# Finding the biaxial strain in the (001) plane at which SiSe2 (Ibam) attains a chosen effective electron mass

Using r2SCAN+rVV10 in VASP, I searched for the biaxial strain in the (001) plane at which the calculated effective electron mass of SiSe2 (Ibam) equals 0.601 mₑ to within 0.005 mₑ. Calculations can be carried out only at the following settings: -1.5, -0.75, 0, +0.75 and +1.5 %.

The first run, at 0 %, gave 0.651 mₑ. With the result above the target and no direction yet known, I tried +0.75 % next, which gave 0.679 mₑ. A linear estimate from the last two runs places the target near -1.34 %. I therefore ran at -1.5 %, the closest setting available, and obtained 0.601 mₑ. With this value inside the tolerance, I stopped the search after three runs in total.

For reference, I give every run in the following table, in the order in which it was performed.

| strain (%) | electron mass (mₑ) |
|---|---|
| 0 | 0.651 |
| 0.75 | 0.679 |
| -1.5 | 0.601 |